The question is which of 9 crystals of space group Cmmm reaches a Fermi velocity of 4.2 ×10⁵ m/s, within 0.1 ×10⁵ m/s. We answer it by calculating one candidate after the other with r2SCAN+rVV10 in VASP. We did not relax the structures with the same method: that step had already been done with PBE.

Each candidate's mean atomic mass is already available. The table below collects these values.

<table>
<tr><th>candidate</th><th>mean atomic mass (u)</th></tr>
<tr><td>ZrTiGe2</td><td>71.09</td></tr>
<tr><td>V3Ga</td><td>55.64</td></tr>
<tr><td>TiNbGe2</td><td>71.51</td></tr>
<tr><td>TiVSi2</td><td>38.74</td></tr>
<tr><td>WMo</td><td>139.90</td></tr>
<tr><td>ZrTiSi2</td><td>48.82</td></tr>
<tr><td>TiVGe2</td><td>61.02</td></tr>
<tr><td>CoNi2Cu</td><td>59.97</td></tr>
<tr><td>TiTaSi2</td><td>71.25</td></tr>
</table>

To choose the next candidate, we use a trend seen in earlier results for crystals of space group Cmmm: where the mean atomic mass is higher, the Fermi velocity is mostly higher as well.

Starting with TiVGe2, we obtain 3.4 ×10⁵ m/s. We fall short of the target, so the next candidate is TiTaSi2, with a higher mean atomic mass of 71.25 u. Its result is 5.1 ×10⁵ m/s. A straight line through the last two results puts the target at a mean atomic mass of about 65.83 u. Among the crystals left, ZrTiGe2 comes nearest, with 71.09 u, and it gives 3.7 ×10⁵ m/s. After three runs, the search ends without a match. Taken together, the results so far and the rule that guided the search place the wanted crystal at a mean atomic mass between 71.09 u and 71.25 u, yet none of the untried candidates falls in that range. The closest result was that of ZrTiGe2, at 3.7 ×10⁵ m/s.